Which of the crystals that contain titanium has the target density of states near the Fermi level?

This search covers 13 crystals that contain titanium. The goal is a density of states near the Fermi level of 0.77 states/eV per atom within 0.05 states/eV per atom, and we calculate candidates one at a time using PW91 in GPAW 26.7.0. Earlier calculations give the mean nearest-neighbour distance of each candidate, listed below.

```
candidate,structure,mean nearest-neighbour distance (Å)
TiTa2Si6,C222,2.578
TiNi,CsCl type,2.605
TiPt,CsCl type,2.754
HfTiC2,P4/mmm,2.252
TiTaCo6,P-6m2,2.481
TiC,rock salt,2.167
TiTaC2,P4/mmm,2.201
TiPd,CsCl type,2.749
TiCu,CsCl type,2.671
TiAl3,I4/mmm,2.722
Ti3NbSi4,Pmmm,2.601
TiCo,CsCl type,2.581
TiNbC2,P4/mmm,2.200
```

Among crystals that contain titanium, a larger mean nearest-neighbour distance has mostly gone with a higher density of states near the Fermi level in earlier results. We use that to guide the choice.

The first candidate is TiTa2Si6, and its density of states near the Fermi level comes out as 0.25 states/eV per atom.

Too low a value calls for a larger mean nearest-neighbour distance. The candidate TiPt, with 2.754 Å, is calculated next and gives 1.42 states/eV per atom.

A linear estimate based on the last two results gives a mean nearest-neighbour distance of roughly 2.656 Å. Among those left, TiCu is closest at 2.671 Å. Its result is 0.78 states/eV per atom.

That matches the target of 0.77 states/eV per atom, and the search ends after three runs.